### The density of crystals that contain aluminium and the search for a wanted value

The task is to find one of 11 crystals that contain aluminium whose density is 4.811 g/cm³, within 0.100 g/cm³. The density is obtained from calculations with SevenNet-l3i5 in SevenNet, made for a single candidate at a time. For guidance we have the mean atomic mass of each candidate, which is known in advance and given in the following table.

\begin{tabular}{lrr}
\hline
candidate & structure & mean atomic mass (u) \\
\hline
MnAl4NiRh2 & Cmmm & 53.42 \\
LaAl2B & P6\_222 & 50.92 \\
Y2Sc6AlGaN10 & P1 & 34.22 \\
YScAl2N4 & Cmmm & 30.48 \\
LuAlGa2O6 & Cm & 43.74 \\
Al2CdSe4 & spinel & 68.89 \\
AlInCu2O4 & P-3m1 & 41.61 \\
AlB5P6 & Cm & 22.24 \\
MnAlCoCu & P4mm & 51.10 \\
VAl3N & Pm-3m & 29.18 \\
Zn3AlInO6 & R3m & 39.45 \\
\hline
\end{tabular}

Earlier results for crystals that contain aluminium show that those with a higher mean atomic mass mostly have a higher density as well, and this guides the choice among the candidates.

The first candidate is MnAlCoCu, whose density comes out as 6.942 g/cm³.

Since the result exceeds the target, we turn to a lower mean atomic mass and take VAl3N, with 29.18 u, which gives 3.758 g/cm³.

Joining the last two results by a straight line suggests a mean atomic mass of about 36.43 u for the target. Among the crystals not yet calculated, Y2Sc6AlGaN10, with 34.22 u, lies nearest, and its result is 4.793 g/cm³.

With this value inside the tolerance, the crystal in question has been found.